This page records a search for the pressure that brings the lattice parameter c of BiFeO3 (R3c) to 14.09 Å (tolerance 0.07 Å), using PET-OMat-S as implemented in UPET. Only the following settings can be computed: 0, 5, 10, 15 and 20 GPa.

The value obtained at 5 GPa, the starting point, is 13.76 Å. So far the value is too low. It is known that pressure usually shortens the lattice parameters. The search therefore continues with 0 GPa, and the result is 14.10 Å. As this lies within the tolerance around the target value, 14.09 Å, the search stops here after two runs. By interpolation between the calculated points, the value 14.09 Å corresponds to approximately 0.15 GPa.